# Searching crystals that contain manganese for a chosen maximum zone-centre phonon frequency without LO shift

Goal: among 12 crystals that contain manganese, find one whose maximum zone-centre phonon frequency without LO shift is 190.1 cm⁻¹ within 10.0 cm⁻¹. Method: PBE calculations in the unnamed code, one candidate after another.

The following table gives the mean nearest-neighbour distance of the candidates, taken from earlier calculations.

| candidate | mean nearest-neighbour distance (Å) |
|---|---|
| Mn4P (Pm-3m) | 2.3338 |
| MnCoNi6 (P4/mmm) | 2.4882 |
| Ba2MnO3 (C2/c) | 2.2440 |
| MnPd2Ge (Heusler) | 2.6938 |
| TiMn2Mo (Heusler) | 2.5763 |
| Na2MnFeF6 (C2/m) | 2.1485 |
| MnNi (CsCl type) | 2.5263 |
| MnZn (CsCl type) | 2.5916 |
| MnS (NiAs type) | 2.5269 |
| TiMnSbAs (P3m1) | 2.5984 |
| MnSi2 (I4/mcm) | 2.4103 |
| MnFeW2 (P4/mmm) | 2.6019 |

To decide which candidate to try, we use what is known about crystals that contain manganese. Earlier results show that those with a larger mean nearest-neighbour distance mostly have a lower maximum zone-centre phonon frequency without LO shift.

1. Starting with MnCoNi6, we obtain 275.2 cm⁻¹.
2. This is too high, so the next candidate should have a larger mean nearest-neighbour distance. We take MnFeW2, whose mean nearest-neighbour distance is 2.6019 Å. It gives 183.1 cm⁻¹.

The value is within the tolerance. This crystal is therefore the one sought, and the search ends after two runs.